### Finding the pressure that gives Ge7Sn (Cm) the desired lattice parameter c

The aim here is to find the pressure at which the lattice parameter c of Ge7Sn (Cm) reaches 7.131 Å within 0.004 Å, using PET-MAD-S 1.6 calculations in UPET 0.3.1. Runs are available at 0, 0.5, 1 and 2 GPa and at no other settings, which means the setting in question can only be one of these.

At 1 GPa, the first value obtained is 7.089 Å.

It is known that pressure usually shortens the lattice parameters. With the current value too low, this pointed the search toward 0 GPa, and the run there gave 7.130 Å. The result is within the tolerance of the target, which concludes the search.